The question for GaAl3N4 (R-3m) is at which biaxial strain in the (11-20) plane its volume per atom reaches 8.48 Å³, within 0.02 Å³. I am answering it with MACE-MPA-0 calculations in MACE. I can only run calculations at the following settings: -1.5, -0.75, 0, +0.75 and +1.5 %.

My first calculation was at +1.5 %. The result is 8.90 Å³. The value so far was too high. Since stretching a crystal usually gives it more volume, I moved to +0.75 %, on the side this points to, and obtained 8.79 Å³. The linear estimate from the last two runs is about -1.36 %. At -1.5 %, the nearest setting I can use, the result is 8.47 Å³. This is within the tolerance, so I stopped the search after three runs.